## Selecting a crystal by ionisation energy from films with (010) faces that contain phosphorus

We search 9 films with (010) faces that contain phosphorus for an ionisation energy of 5.62 eV, within 0.03 eV, running PBEsol in VASP on a single candidate at each step. A relaxation with PBE precedes these calculations and supplies the crystal structures.

The table below collects the band gap of the candidates from earlier calculations.

\begin{tabular}{lrrr}
\hline
candidate & crystal structure & film & band gap (eV) \\
\hline
Si2P2O(010) & Cmc2\_1 & 12.7 Å & 0.98 \\
Al5SbAs3P(010) & Imm2 & 4.1 Å & 1.34 \\
P2Te3(010) & Pnma & 3.8 Å & 1.18 \\
AlIn3P4(010) & Cm & 10.3 Å & 1.09 \\
MgSiP2(010) & Pna2\_1 & 8.1 Å & 1.55 \\
In4SbAsP2(010) & Cm & 10.9 Å & 0.68 \\
Al4SbAsP2(010) & Cm & 4.1 Å & 1.92 \\
BaPSe3(010) & P2\_1/c & 8.1 Å & 0.15 \\
Al2AsP(010) & Cm & 6.0 Å & 0.33 \\
\hline
\end{tabular}

The search draws on earlier results for films with (010) faces that contain phosphorus, which show that a larger band gap mostly comes with a higher ionisation energy.

The first candidate is BaPSe3(010), with an ionisation energy of 4.36 eV.

To bring the result up toward the target, we choose a larger band gap: Al4SbAsP2(010) with 1.92 eV, giving 5.70 eV.

To bring the result down toward the target, we choose a smaller band gap: MgSiP2(010) with 1.55 eV, giving 5.61 eV.

This meets the target of 5.62 eV, and the search stops after three runs.